The aim is to find, among 11 crystals that contain phosphorus, one with a minimum direct gap of 3.2 eV (tolerance 0.1 eV). Each candidate is calculated in turn with AM05 in Quantum ESPRESSO 7.5. Structures were not relaxed at this level but taken from an r2SCAN relaxation.

For guidance, the known mean atomic mass of every candidate is listed below.

\begin{tabular}{lrr}
\hline
candidate & structure & mean atomic mass (u) \\
\hline
Al3GaInP5 & R3m & 42 \\
Al3Ga2As3P2 & R3m & 51 \\
AlBP2 & P-4m2 & 25 \\
Al3In2As3P2 & R3m & 60 \\
P3N5 & Imm2 & 20 \\
CaAlPO & P6\_3mc & 29 \\
Al3B2As3P2 & R3m & 39 \\
GaIn2SbP2 & Imm2 & 81 \\
Al3SbAsP & P3m1 & 51 \\
AlIn3As2P2 & C2 & 73 \\
GaBP2 & P-4m2 & 36 \\
\hline
\end{tabular}

Earlier results for crystals that contain phosphorus show that those with a higher mean atomic mass mostly have a smaller minimum direct gap. That guides the choice here. First candidate: GaBP2, with a minimum direct gap of 0.7 eV. Below target, so the next candidate has a lower mean atomic mass: P3N5 at 20 u. It gives 3.2 eV. This crystal meets the target within the tolerance. Total: two runs.